Searching crystals that contain sodium for a target elastic constant C33

Among 9 crystals that contain sodium, which one has an elastic constant C33 of 34.7 GPa, within 2.0 GPa? We calculate the elastic constant C33 one candidate at a time with LDA in GPAW.

The earlier calculations give us the formation energy of every candidate, as the table shows:

| candidate | structure | formation energy (eV/atom) |
|---|---|---|
| NaSnAs | P6_3mc | -0.3176 |
| NaTlF4 | R-3m | -2.3558 |
| NaLiSe | P4/nmm | -1.2034 |
| NaAuSe | P6_3/mmc | -0.5283 |
| Na2MgZnAs2 | P-4m2 | -0.5366 |
| NaNbSeS | P-6m2 | -1.2588 |
| NaTi2BiO6 | P4mm | -2.7300 |
| NaGe2 | CdI2 type | -0.0334 |
| NaCdP | P6_3mc | -0.2562 |

For crystals that contain sodium, earlier results show that the formation energy and the elastic constant C33 mostly move in opposite directions, with a higher formation energy going along with a lower elastic constant C33, and that guides the search. The first candidate is NaLiSe, with an elastic constant C33 of 61.9 GPa. The value lies above the target. A crystal with a higher formation energy should help, so NaAuSe (-0.5283 eV/atom) is next, giving 33.4 GPa. With that result, close to 34.7 GPa, this crystal is the one the search was looking for.